Calculations with PBE in VASP 6.6.1 locate the biaxial strain in the (001) plane that brings the density of Mg2ZnO3 (C2/m) to 4.62 g/cm³, within 0.01 g/cm³. The runs are restricted to -1.5, -0.75, 0, +0.75 and +1.5 %.

The first run, at 0 %, gives 4.58 g/cm³. It is known that stretching a crystal usually lowers its density. As the value obtained so far is too low, −1.5 % is chosen next and yields 4.68 g/cm³. By a straight line through the two latest runs, the target lies at about −0.60 %, so −0.75 % is next, giving 4.63 g/cm³. As this lies within the tolerance, no further runs are needed. The search took three runs.